There are 9 crystals of space group I4_1/a to choose from. We want one with a band gap of 0.85 eV, give or take 0.20 eV. Each candidate is calculated in turn with SCAN in VASP. These calculations start from structures that were already relaxed with r2SCAN. Here are the candidates with their mean atomic mass, which is already known.

| candidate | mean atomic mass (u) |
|---|---|
| AuSn4 | 134.36 |
| NaReO4 | 45.53 |
| ZnCu2O4 | 36.64 |
| ZnAu2O4 | 74.76 |
| ZrHfO4 | 55.62 |
| CaMoO4 | 33.34 |
| ZnAg2O4 | 49.30 |
| AuSb4 | 136.80 |
| BaMoSe4 | 91.53 |

A rule of thumb guides the next pick. In earlier results for crystals of space group I4_1/a, those with a higher mean atomic mass mostly have a smaller band gap.

AuSb4 comes first. It gives 0.00 eV. The result is below the target. We turn to a crystal with a lower mean atomic mass: AuSn4, at 134.36 u. Its result is 0.00 eV. To bring the value up, we need a lower mean atomic mass. BaMoSe4 has 91.53 u and gives 0.79 eV. This crystal is the one that was sought, and the search stops.